Tuning the band gap of WMoTe4 (P-6m2) by biaxial strain in the (0001) plane

The aim of this series is to determine at which biaxial strain in the (0001) plane the band gap of WMoTe4 (P-6m2) reaches 1.092 eV, within 0.005 eV. Calculations with HSE06@PBE in GPAW 26.7.0 are used to answer this. Before the present calculations, rev-vdW-DF2 had been used to relax the crystal structures. Runs are possible at -2.4, -1.6, -0.8 and 0 % and at no other settings.

The initial run was made at 0 % and produced 1.114 eV. The first run used the setting at one end of the range, and its value came out too high. That leaves only the settings on one side, so -1.6 % is tried next. It gives 1.052 eV. A straight line through the last two runs reaches the target at about -0.57 %. The nearest available setting is -0.8 %, which gave 1.090 eV. The tolerance is met, and the search is accordingly closed.